I used r2SCAN in the unnamed code to find which of 11 crystals that contain carbon reaches a density of 8.67 g/cm³. The tolerance was 0.20 g/cm³, and each run covered one candidate. Below is the mean atomic mass of each candidate, known before the search.

| candidate | structure | mean atomic mass (u) |
|---|---|---|
| NbSi2C3 | P3m1 | 30.9 |
| Si3C2 | R-3m | 21.7 |
| Si4Ge3Sn4C5 | Pm | 54.1 |
| Nb4GeC3 | P-43m | 60.0 |
| HfSi7C8 | R3m | 29.4 |
| ZrAlWC | P6_3mc | 78.5 |
| Ti2NbC3 | P-3m1 | 37.4 |
| Nb3C2 | P-3m1 | 60.5 |
| Na2PdC2 | P-3m1 | 35.3 |
| NbAlWC | P6_3mc | 78.9 |
| NiPbC | half-Heusler | 92.6 |

The choice was guided by earlier results for crystals that contain carbon. In those, a higher mean atomic mass mostly came with a higher density.

1. Si3C2 came first. Its density is 3.11 g/cm³.
2. Too low, so I picked ZrAlWC, whose mean atomic mass is higher at 78.5 u. Its result is 8.74 g/cm³.

This is the one. The search among the crystals stops here.